**Share of Si replaced by Ge as a control on the formation energy of Pt2Si (P-62m)**

At which share of Si replaced by Ge does the formation energy of Pt2Si (P-62m) come to -0.400 eV/atom, within 0.020 eV/atom? We answer this with PET-OMat-S calculations in UPET. Runs are available at 0, 33.3, 66.7 and 100 % and at no other setting.

The first run, at 33.3 %, gives -0.541 eV/atom.

The value lies below the target. With only one run, the direction is unclear, so a second run at 100 % follows and gives -0.348 eV/atom.

Drawing a straight line through the last two results places the target near 82 %. We take 66.7 %, the nearest setting we can use, and obtain -0.436 eV/atom.

No available setting meets the tolerance. The neighbouring settings 66.7 % and 100 % bracket the target of -0.400 eV/atom, yet both miss it. Of the two, 66.7 % comes closest at -0.436 eV/atom. Linear interpolation places the target at about 80 %.